## Finding the share of Ge replaced by Si that gives Ge3Sn3N8 (Imm2) the wanted longitudinal speed of sound

Which share of Ge replaced by Si gives Ge3Sn3N8 (Imm2) a longitudinal speed of sound of 7.618 km/s, within 0.050 km/s? Calculations with PBEsol in the unnamed code will tell us. Our options for the calculation are 0, 33.3, 66.7 and 100 %. Any answer has to be one of these.

At 33.3 %, the first calculation comes out at 7.381 km/s. The result is too low. To find out which way to go, we need a second point, taken at 66.7 %, and it comes out at 7.647 km/s.

So we are within the tolerance of the target and can stop here. To get exactly 7.618 km/s, interpolation between the runs suggests about 63.1 %.